At what share of Ca replaced by Mg does the mean nearest-neighbour distance of CaS (rock salt) reach 2.81 Å, within 0.01 Å? Calculations with PBEsol in VASP 6.6.1 answer the question. The calculations could be run only at 0, 25, 50, 75 and 100 %.

At 75 %, the first calculation yields 2.66 Å.
That is too low. A single run does not show which way to go, so a second run follows at 50 %. It gives 2.72 Å.
The step helped, but it fell short. We go further, to 25 %. There the value is 2.77 Å.
By a linear estimate, the target lies near 5 %. The next run uses the closest setting, 0 %. It returns 2.82 Å.
This meets the target closely enough, and the search ends.